Search for the biaxial strain in the (001) plane at which MgZnTe2 (P-4m2) reaches a target phonon-limited hole mobility at 300 K normal to the strained plane

Sought: the biaxial strain in the (001) plane at which MgZnTe2 (P-4m2) has a phonon-limited hole mobility at 300 K normal to the strained plane of 103.8 cm²/(V s), within 2.0 cm²/(V s). Calculated with PBEsol in Quantum ESPRESSO 7.5. The mobility also draws on other calculations: HSE06 bands from VASP, and GGA electron–phonon couplings from Quantum ESPRESSO. Runs are possible only at the following settings: -4.5, -3, -1.5 and 0 %.

First run at 0 %: 59.9 cm²/(V s). The result of the first run, made at an end of the range, is too low. Only settings on one side are left, and −1.5 % comes next, giving 69.3 cm²/(V s). Not far enough yet. A run further on, at −4.5 %, yields 103.9 cm²/(V s). This is within the tolerance. The search is complete after three runs.